At which strain along [001] under uniaxial stress does the volume per atom of Al3InAs4 (Cm) come to 24.117 Å³? The answer is found by calculations with SevenNet-l3i5+D3(BJ) in SevenNet. A deviation of up to 0.020 Å³ is accepted. Calculations are restricted to the settings -2, -1, 0, +1 and +2 %.

The first run is at 0 %. It gives 24.214 Å³. The value so far is too high. Since stretching a crystal usually gives it more volume, the next setting is taken from the side this points to. That setting is -2 %. It gives 24.018 Å³.

Fitting a straight line to the last two runs gives an estimate of -1.0 %. The run is made at -1 %, the nearest available setting. The result is 24.117 Å³. The target of 24.117 Å³ is reached within the tolerance. The search stops after three runs.